The search covers 12 crystals that contain sulfur and seeks a maximum zone-centre phonon frequency without LO shift of 172.87 cm⁻¹, within 5.00 cm⁻¹. Each step is one r2SCAN calculation in GPAW. Earlier calculations give the volume per atom of each candidate:

\begin{tabular}{lr}
\hline
candidate & volume per atom (Å³) \\
\hline
CaAl2S4 (spinel) & 21.1 \\
CdZnS2 (P3m1) & 22.3 \\
MgS (zinc blende) & 22.7 \\
CdHgS2 (P-4m2) & 25.8 \\
Zn4Te2SeS (P-42m) & 24.5 \\
CdAu2SiS4 (I-42m) & 22.0 \\
Zn3HgSe2S2 (P3m1) & 22.6 \\
HgS (P6\_3mc) & 26.3 \\
Pb4Se3S (P4/mmm) & 28.7 \\
ZnHgTeS (P3m1) & 27.0 \\
Cu3TeS3Cl (R3m) & 20.1 \\
Cd2HgS3 (I-4m2) & 25.6 \\
\hline
\end{tabular}

Since earlier results for crystals that contain sulfur mostly pair a larger volume per atom with a lower maximum zone-centre phonon frequency without LO shift, the search is guided by the volume per atom. Cu3TeS3Cl is calculated first and gives 354.81 cm⁻¹. Since the value is too high, the next candidate has a larger volume per atom: HgS, with 26.3 Å³. Result: 282.48 cm⁻¹. To lower the result, the next crystal has a larger volume per atom: Pb4Se3S, 28.7 Å³, giving 174.18 cm⁻¹. With this result the target 172.87 cm⁻¹ is met, and this crystal is the answer.